Which pressure gives AgCNO (Cmcm) a lattice parameter a of 3.1785 Å, within 0.0300 Å? Runs with r2SCAN+D3(BJ) in VASP 6.6.1 settle this. Only 0, 2, 4, 6 and 8 GPa may be used as settings for the runs.

At 0 GPa the result is 3.6101 Å. The value so far is too high. Since pressure usually shortens the lattice parameters, the next setting to try is 2 GPa, which gives 3.3220 Å.

Not far enough yet. Going on to 6 GPa gives 3.1191 Å. A straight line through the two latest results meets the target near 4.8 GPa, so the next run is at 4 GPa: 3.1988 Å. This falls within the tolerance, which ends the search.